ScInN2 (P4/mmm): setting the volume per atom by share of In replaced by Ga

For ScInN2 (P4/mmm), the share of In replaced by Ga is varied until the volume per atom reaches 11.23 Å³, within 0.08 Å³. Each value comes from PBE in the unnamed code. Runs are only possible at the settings 0, 33.3, 66.7 and 100 %.

The search begins at 0 %, with a result of 12.31 Å³.

66.7 % is tried next and gives 11.28 Å³. It was the only direction left, because the first run used an extreme setting and its value was too high. The result lies within the tolerance, and the search ends after two runs.